Calculations with revPBE+D3(BJ) in CP2K 2026.2 are used to find the biaxial strain in the (001) plane at which the minimum direct gap of SiGeO4 (Pc) comes to 4.88 eV, within 0.01 eV. The atomic positions and cell shapes were taken from LDA relaxations done beforehand. The available runs cover -1.5, 0, +1.5 and +3 % and nothing in between.

The first run, at −1.5 %, gives 5.00 eV. An extreme setting was tried first, and the result was too high. The settings on the far side of it do not exist, so the search turns to +1.5 %. This run gives 4.93 eV. A linear estimate from the last two results points to about +3.6 %. We run the nearest available setting, +3 %, and get 4.88 eV. This lies close enough to the target to end the search.